## Finding the share of Cs replaced by Tl that gives CsPbBr3 (Pnma) a target volume per atom

At what share of Cs replaced by Tl does the volume per atom of CsPbBr3 (Pnma) reach 36.460 Å³, within 0.200 Å³? We answer this with PBE calculations in VASP 6.6.1. We can carry out calculations at 0, 25, 50, 75 and 100 %, and at no other settings.

The run at 0 % comes out at 40.415 Å³. Starting from an extreme setting gave a value above the target. That leaves only the settings on one side, and 50 % comes next, at 38.721 Å³. Right direction, not far enough: the run at 75 % yields 38.353 Å³. Since the last step did not go far enough, we went on to 100 %. It gives 36.336 Å³. That meets the tolerance, and the search finishes after four runs. By interpolation, the value 36.460 Å³ itself lies at about 98.5 %.